**SiSn (wurtzite): reaching a target lattice parameter c by varying the pressure**

Which pressure gives SiSn (wurtzite) a lattice parameter c of 6.958 Å? A result within 0.007 Å counts as a hit. Runs are made with LAK in VASP. Only a fixed set of settings is available. These are 0, 1, 2 and 4 GPa.

At 0 GPa, the first run gives 7.096 Å. Our value is too high. It is known that pressure usually shortens the lattice parameters. This points to 2 GPa as the next setting. With 2 GPa, the value is 7.023 Å. By a straight line through the last two points, the target lies at about 3.8 GPa. We run at 4 GPa, the nearest setting. This gives 6.958 Å. This value is close enough to the target. No further runs are needed.